# Which biaxial strain in the (110) plane gives Hg4TeSeS2 (P-4m2) the right mean nearest-neighbour distance

We want to find the biaxial strain in the (110) plane at which Hg4TeSeS2 (P-4m2) has a mean nearest-neighbour distance of 2.5936 Å, give or take 0.0010 Å. To get there, we run Stillinger-Weber in LAMMPS 22 Jul 2025. The runs are limited to 0, +1.2, +2.4 and +3.6 %, with nothing in between.

At 0 %, the result is 2.5897 Å.

So far the result is too low. The physics helps here: stretching a crystal usually moves its atoms apart. Following that, we pick +1.2 %, which comes out at 2.5970 Å.

No available setting hits the target. The results for 0 % and +1.2 %, which are next to each other, lie on either side of 2.5936 Å, but both fall outside the tolerance. The closest is +1.2 %, with 2.5970 Å. Linear interpolation between them gives about +0.6 %.